The target is a bulk modulus of 198 GPa, with a tolerance of 6 GPa. The candidates are 9 crystals of space group I-4m2. The bulk modulus comes from SevenNet-l3i5 calculations in SevenNet 0.13.0, one crystal at a time. The formation energies of the candidates come from earlier calculations. They are as follows.

```
candidate,formation energy (eV/atom)
Li2LuInO4,-2.37
Ga4InAs5,-0.32
BaMnCoAs2,-0.62
Zr2HfNbN4,-1.55
Si2Sn3C,0.52
LaTa2CuO7,-2.65
Hf2SiSnO8,-2.75
HfNbO4,-2.93
MgHg2Te3,-0.40
```

For crystals of space group I-4m2, the bulk modulus mostly falls as the formation energy rises. Earlier results show this. The choice of the next candidate follows it. BaMnCoAs2 is calculated first. It gives 49 GPa. The result is below the target. The next candidate should have a lower formation energy. Hf2SiSnO8, at −2.75 eV/atom, gives 196 GPa. The crystal meets the target. No further candidates are needed.